Calculations with LDA in CP2K 2026.2 are used to find out which share of Ga replaced by Al brings the band gap of Ga2AsP (P3m1) to 1.3 eV, to within 0.1 eV. The crystal structures used here had been relaxed beforehand with a different method, PBE. No settings other than 0, 33.3, 50, 83.3 and 100 % can be used in the calculations.

At 0 %, the first calculation gives 0.5 eV. Since the first result was too low and it came from the setting at the very end of the range, the search had to move in the only direction left. This led to 50 %, which gave 1.0 eV.

Following a straight line through the last two points, the target should be reached at about 80 %. At 83.3 %, the closest setting available, the result is 1.3 eV. The result is within the tolerance, so the search is complete after three runs.

To make the steps easier to follow, every run described above is listed in the table below in the order it was made.

```
share replaced (%),band gap (eV)
0,0.5
50,1.0
83.3,1.3
```